Calculations with PET-OMat-S, performed in UPET 0.3.1, are used to find the strain along [0001] under uniaxial stress at which Cd5Hg3SeS7 (R3m) has a density of 5.590 g/cm³, allowing a deviation of 0.005 g/cm³. Calculations are available only at the settings 0, +1.5, +3 and +4.5 %.

The search begins at +1.5 %, where the result is 5.625 g/cm³. At this stage the value was too high. It is known that stretching a crystal usually lowers its density. The search therefore turned to +4.5 %, and the result was 5.554 g/cm³. From the last two runs, a linear estimate puts the target at roughly +3.0 %. At +3 %, the nearest setting available, the result is 5.590 g/cm³. This is close enough to the target of 5.590 g/cm³, and the search stops.